### Searching crystals that contain copper for a target maximum zone-centre phonon frequency without LO shift

This search covers 12 crystals that contain copper. The goal is a maximum zone-centre phonon frequency without LO shift of 353 cm⁻¹, within 20 cm⁻¹. Each candidate is calculated in turn with SevenNet-0 in SevenNet 0.13.0.

The mean atomic masses of all candidates are known in advance. They are shown below.

| candidate | structure | mean atomic mass (u) |
|---|---|---|
| Na4CuAuP2 | C2/m | 52 |
| CuSbSe2 | R3m | 86 |
| TiCu2Mo | P-6m2 | 68 |
| NiCu2Pt | C2/m | 95 |
| MgAl4CuO8 | F-43m | 23 |
| CoCu | P2/m | 61 |
| Al2CuAg | Cm | 56 |
| NiCu2Ir | Cm | 95 |
| InCuAuPd | P3m1 | 120 |
| NiCu3Pt2 | Cm | 107 |
| Mg5CuO6 | Cm | 23 |
| KYCu2O4 | Amm2 | 40 |

Among crystals that contain copper, a higher mean atomic mass usually goes with a lower maximum zone-centre phonon frequency without LO shift. The search uses this to pick the next candidate.

1. The search starts with NiCu3Pt2. The result is 247 cm⁻¹.
2. The last result is too low. A lower mean atomic mass should help, so CuSbSe2 (86 u) is calculated. It gives 189 cm⁻¹.
3. CuSbSe2 did not follow the tendency. Its result is further from the target. The mean atomic mass is not the whole story, and the search goes on. With the result too low, CoCu is chosen next for its lower mean atomic mass of 61 u. It gives 250 cm⁻¹.
4. This lies below the target. Next is KYCu2O4, whose mean atomic mass is lower, at 40 u. Its result is 621 cm⁻¹.
5. The linear estimate for the mean atomic mass is about 55 u. Of the remaining crystals, Al2CuAg is closest, at 56 u. The value is 308 cm⁻¹.
6. By a straight line through the last two results, the target lies near a mean atomic mass of 54 u. The next candidate is Na4CuAuP2, with 52 u. It gives 367 cm⁻¹.

This crystal meets the target. No further candidates were checked.